Reaching a target bulk modulus in WO3 (ReO3 type) by adjusting the share of O replaced by S

The question here is at which share of O replaced by S the bulk modulus of WO3 (ReO3 type) reaches 112.13 GPa, within 3.00 GPa. We answer it with PBEsol calculations in VASP. The available settings are limited to 0, 33.3, 66.7, 83.3 and 100 %.

Starting at 33.3 %, the result is 180.72 GPa. Since the value is too high and one run shows no direction, we add a run at 83.3 %. It comes out at 117.36 GPa. The step was in the right direction, so we keep going and run at 100 %. The result is 102.88 GPa. Here the search finds no suitable setting. Neighbours 83.3 % and 100 % give results on either side of 112.13 GPa, and both are outside the tolerance. The best we can do is 83.3 %, at 117.36 GPa. Interpolating in a straight line between the two results, the target would be reached at about 89 %.